# Target band gap for Sr2ZrHfO6 (Fm-3m) and the pressure that gets there

This search looks for the pressure giving Sr2ZrHfO6 (Fm-3m) a band gap of 4.95 eV, with a tolerance of 0.01 eV. Each run is an mBJ calculation in VASP 6.6.1. These runs used structures relaxed previously with PBEsol. For reference, the available settings are 0, 5, 10 and 15 GPa, and no others.

At 0 GPa the calculation returns 4.76 eV. As the opening run used the end-most setting and the result was too low, the search can only go one way from here. 5 GPa gave 4.83 eV. On a straight line through the last two results, the target would lie at about 13.6 GPa. The nearest setting to hand is 15 GPa. It gives 4.95 eV. That is within the tolerance of the target, so the search stops here after three runs.